**Tuning the density of ZrCuPb2 (P4/nmm) by biaxial strain in the (001) plane**

Target: a density of 10.614 g/cm³ for ZrCuPb2 (P4/nmm), within 0.020 g/cm³. Setting varied: biaxial strain in the (001) plane. Method: MACE-MPA-0 in MACE. For this question, the choice is limited to 0, +1.2, +2.4 and +3.6 %, since those are the only settings at which runs are possible.

Run 1 is at 0 % and yields 10.792 g/cm³.
The current value is too high, and stretching a crystal usually lowers its density. This points to +1.2 % as the next setting. The run gives 10.678 g/cm³.
From a linear estimate through the last two points, the target should be reached at roughly +1.9 %. Running at the nearest setting, +2.4 %, gives 10.562 g/cm³.
This search finds no acceptable setting. The results for the adjacent settings +1.2 % and +2.4 % lie on either side of 10.614 g/cm³, and both fall outside the tolerance. +2.4 % is closer, with 10.562 g/cm³. By linear interpolation, the target corresponds to roughly +1.9 %.